## Ca3AsBr3 (Pm-3m): share of Ca replaced by Sr for a specified volume per atom

At which share of Ca replaced by Sr does Ca3AsBr3 (Pm-3m) have a volume per atom of 30.714 Å³, within 0.300 Å³? This is determined with PBEsol calculations in CP2K. Calculations can be set up at 0, 33.3, 66.7 and 100 % and at no other settings.

Starting at 66.7 % gives 32.592 Å³. This is too high, and one run does not show which direction lowers it. A second run at 33.3 % gives 30.858 Å³. This is close enough to 30.714 Å³. The search is complete.